At which biaxial strain in the (10-10) plane does the minimum direct gap of HfZn2SnO6 (R3) reach 3.16 eV, within 0.01 eV? Calculations with r2SCAN in the unnamed code answer this. Before these calculations, the structures were relaxed with PBE. Calculations can be done at -1.6, -0.8, 0, +0.8 and +1.6 % and at no other setting.

The search begins at 0 %, with a result of 3.12 eV. The result falls short of the target, and a single run gives no direction. A second run at +0.8 % yields 3.06 eV.

The last two runs, joined by a straight line, point to about -0.53 %. At -0.8 %, the nearest setting available, the result is 3.16 eV. This is within the tolerance, and the search ends.